### Crystals that contain caesium selected by formation energy

Calculations with PBE in VASP, carried out for one candidate at a time, are used to find which of 10 crystals that contain caesium has a formation energy of −1.89 eV/atom within 0.06 eV/atom.

From earlier calculations, the candidates have the following values of volume per atom.

```
candidate    structure  volume per atom (Å³)
CsNaS           P4/nmm                 31.10
Cs2Li2SiO4         P-1                 16.65
Cs2Se         P6_3/mmc                 43.80
CsNaCl2           R-3m                 32.39
Cs2Au2Br5Cl       Fmm2                 36.58
Cs3NaH4           Pmmm                 28.72
Cs6Ba3FeSb4   P6_3/mmc                 44.83
Cs2AgPdF6        Fm-3m                 18.11
CsK3Se6             Cm                 34.19
Cs4Te5Se            Cm                 47.23
```

Earlier calculations on crystals that contain caesium indicate that volume per atom and formation energy mostly rise together: a larger volume per atom usually accompanies a higher formation energy. The candidates are chosen accordingly.

For the first candidate, Cs3NaH4, the calculation gives −0.09 eV/atom. As the result exceeds the target, the next candidate has a smaller volume per atom. This is Cs2Li2SiO4, at 16.65 Å³, which gives −2.19 eV/atom. By a linear estimate, the target corresponds to a volume per atom of about 18.37 Å³. Cs2AgPdF6, whose volume per atom of 18.11 Å³ is nearest among the remaining candidates, yields −1.91 eV/atom. This crystal is therefore the one sought, and the search ends.